This search goes through 11 crystals that contain gallium, calculating one formation energy at a time with PBE in VASP, until one comes within 0.020 eV/atom of −0.495 eV/atom. The volume per atom of each candidate is known from earlier calculations and is listed below.

```
candidate     structure  volume per atom (Å³)
Sc3Ga4Ni9         Pm-3m                 13.23
GaPd3BiS2          R-3m                 19.50
Al2GaIn3N6           Cm                 13.38
Cs4V2Ga7           R-3m                 30.88
GaInBiI          P6_3mc                 37.89
GaInSbAs           Pmm2                 29.85
GaCuSeS            P3m1                 21.38
Al2Ga3SbAs3P         Cm                 24.27
Al2Ga3P5          I-4m2                 20.85
GaIn3SbP3           R3m                 27.26
AlGaO3             Pnma                  9.64
```

We can narrow the search with a trend seen in earlier results for crystals that contain gallium: those with a larger volume per atom mostly also have a higher formation energy.

The search starts with GaInSbAs, which gives −0.177 eV/atom. Since the result is above the target, we look for a smaller volume per atom. Al2Ga3SbAs3P, at 24.27 Å³, gives −0.340 eV/atom. Drawing a straight line through the previous two points, the target should be near a volume per atom of 18.96 Å³. The nearest remaining candidate is GaPd3BiS2, at 19.50 Å³, which gives −0.326 eV/atom. Here the rule of thumb fails: the result for GaPd3BiS2 lies further from the target. Other things besides the volume per atom matter, and we go on. Since the result is above the target, we look for a smaller volume per atom. Sc3Ga4Ni9, at 13.23 Å³, gives −0.487 eV/atom. The search ends here, as this crystal matches what we were looking for.